The goal is a shortest interatomic distance of 2.676 Å, within 0.004 Å, for Ir (fcc). The setting to adjust is the isotropic strain, and each run uses r2SCAN in the unnamed plane-wave code. Keep in mind that calculations are possible at -3, -2.5, -2, -1.5, -1, -0.5 and 0 % only.

We start at 0 % and obtain 2.719 Å. So far the result is too high, and it is known that stretching the lattice lengthens the bonds. The search therefore continues with -1.5 % and obtains 2.678 Å. Since this is within the tolerance, no further runs are needed. In total the search took two runs.